The question was which of 9 elemental crystals had an elastic constant C11 of 62 GPa, within 4 GPa. We calculated the elastic constant C11 one candidate at a time, with PET-OMat-S in UPET. Earlier calculations had already given us the volume per atom of all the candidates. They are listed here.

| candidate | structure | volume per atom (Å³) |
|---|---|---|
| Bi | bcc | 32.5 |
| Mg | R-3m | 22.7 |
| Pd | Fd-3m | 16.2 |
| Gd | hcp | 32.7 |
| Ag | bcc | 17.9 |
| Hf | fcc | 22.4 |
| Ca | fcc | 42.1 |
| Zr | hcp | 23.4 |
| Sc | fcc | 24.7 |

Earlier results for elemental crystals showed that those with a larger volume per atom mostly had a lower elastic constant C11. We used that to guide the choice.

The first candidate was Hf, and its elastic constant C11 came out as 116 GPa. The value was too high. Next came Bi, a crystal with a larger volume per atom (32.5 Å³), and it gave 29 GPa. With the result below the target, we chose Sc, which had a smaller volume per atom at 24.7 Å³, and got 63 GPa. So this crystal was the one, and the search ended.